This memo records a search among 12 crystals with the wurtzite structure for a minimum direct gap of 2.83 eV within 0.20 eV, calculating one candidate at a time with r2SCAN+rVV10 in the unnamed code. Candidate mean nearest-neighbour distances from earlier calculations are tabulated below.

| candidate | mean nearest-neighbour distance (Å) |
|---|---|
| CdS | 2.532 |
| ZnO | 1.964 |
| AlP | 2.366 |
| SiGe | 2.391 |
| InP | 2.547 |
| BN | 1.559 |
| SnC | 2.177 |
| InAs | 2.631 |
| GaAs | 2.442 |
| ZnS | 2.325 |
| AlN | 1.886 |
| GaP | 2.351 |

For crystals with the wurtzite structure, earlier results show that those with a larger mean nearest-neighbour distance mostly have a smaller minimum direct gap. The next candidate is chosen on this basis. InAs is calculated first. Its minimum direct gap is 0.18 eV. Since the value falls short of the target, ZnS is chosen next for its smaller mean nearest-neighbour distance of 2.325 Å. Result: 2.78 eV. The target of 2.83 eV is met by this crystal, and the search stops here.